Finding the pressure that gives MgGeO3 (R32) a wanted mean nearest-neighbour distance

At which pressure does the mean nearest-neighbour distance of MgGeO3 (R32) reach 1.9466 Å, within 0.0010 Å? This is answered with PBE calculations in VASP. The calculations are limited to 0, 2, 4 and 8 GPa, and no other settings are possible.

A first calculation at 4 GPa gives 1.9404 Å. The value so far is too low. Since pressure usually brings the atoms closer together, the next setting should lie on the side that corrects this, so the next run uses 0 GPa. It gives 1.9530 Å.

Drawing a straight line through the last two points puts the target near 2.0 GPa. We run at 2 GPa, the closest setting, and get 1.9465 Å. With this, the target 1.9466 Å is met within the tolerance. The search is complete.